BP (zinc blende): adjusting strain along [111] under uniaxial stress to reach a set mean nearest-neighbour distance

Goal: a mean nearest-neighbour distance of 1.942 Å (within 0.002 Å) for BP (zinc blende), reached by changing the strain along [111] under uniaxial stress. Calculations were done with PBEsol in Quantum ESPRESSO. Only the settings -2.4, -1.2, 0, +1.2 and +2.4 % were available for the runs.

The first run, at 0 %, gave 1.957 Å. Because stretching a crystal usually moves its atoms apart and the last result was too high, the next setting followed directly: -1.2 %. Its run gave 1.941 Å. With that, the target was met and the search was closed. Between the runs, interpolation placed exactly 1.942 Å at about -1.13 %.